The aim is to identify, among 11 sheets that contain selenium, a crystal whose density of states near the Fermi level is 0.475 states/eV per atom to within 0.020 states/eV per atom. Candidates are calculated one after another with LDA using CP2K 2026.2.

The table below lists, for each candidate, the mean nearest-neighbour distance obtained in earlier calculations.

| candidate | form | mean nearest-neighbour distance (Å) |
|---|---|---|
| Sc2Te2Se | 2 layers | 2.7845 |
| GeSb2Se4 | parallel, Se over a deeper Se | 2.7506 |
| CrAsSe4 | single layer | 2.4558 |
| GaAgSeS | single layer | 2.3995 |
| TiSnSe2S2 | 2 layers | 2.4775 |
| Ge2Se3S | single layer | 2.4760 |
| V3Se4S2 | single layer | 2.3561 |
| ZrSnTeSe3 | single layer | 2.6715 |
| CrSe2 | single layer | 2.4379 |
| MoTeSe | 2 layers | 2.5835 |
| TiSnSe4 | single layer | 2.5639 |

The search draws on a tendency seen in earlier results for sheets that contain selenium, where those with a larger mean nearest-neighbour distance mostly have a lower density of states near the Fermi level.

The search starts with V3Se4S2, which gives 0.599 states/eV per atom. To bring the result down, a crystal with a larger mean nearest-neighbour distance is chosen, namely CrSe2 at 2.4379 Å, and it yields 0.825 states/eV per atom. For CrSe2, the value departed from the target against expectation, which indicates that the mean nearest-neighbour distance is not the only relevant factor. As the result exceeds the target, the next candidate should have a larger mean nearest-neighbour distance. ZrSnTeSe3, with 2.6715 Å, yields 0.174 states/eV per atom. A linear estimate from the last two results places the target near a mean nearest-neighbour distance of 2.5635 Å. The closest remaining candidate is TiSnSe4, at 2.5639 Å, which yields 0.209 states/eV per atom. This result is too low. A crystal with a smaller mean nearest-neighbour distance is therefore next. This is CrAsSe4, with a mean nearest-neighbour distance of 2.4558 Å. It gives 0.485 states/eV per atom. This value lies within the tolerance, which identifies the crystal sought. The search stops after five runs.